Finding the thickness of a film with (0001) faces that gives SiO2 (P3_221) a chosen band gap

The task is to find the thickness of a film with (0001) faces at which the band gap of SiO2 (P3_221) reaches 3.78 eV, within 0.01 eV. Calculations with PBE+D4 in VASP answer it. All structures had first been relaxed with PBEsol. Only 5.5, 7.3, 9.1 and 10.9 Å can be used. Other settings are not available for runs.

First run: at 9.1 Å, the value is 3.74 eV.
Too low so far. To find the direction, the next run is at 5.5 Å. The result is 3.54 eV.
The value moved away from the target. So the search turns round, to 10.9 Å. The result is 3.78 eV.
This lies within the tolerance. The search took three runs.